Task: find the biaxial strain in the (001) plane at which InCuSe2 (P-4m2) has a mean nearest-neighbour distance of 2.4865 Å ± 0.0010 Å, using r2SCAN in VASP 6.6.1. The available settings are -2, -1, 0, +1 and +2 %, and no others.

The first run, at 0 %, gives 2.4736 Å.

So far the result is too low, and stretching a crystal usually moves its atoms apart. The search therefore moves to +2 % and obtains 2.4869 Å.

The result is close enough to 2.4865 Å, and the search ends here.

By interpolation, the setting for exactly 2.4865 Å is about +1.94 %.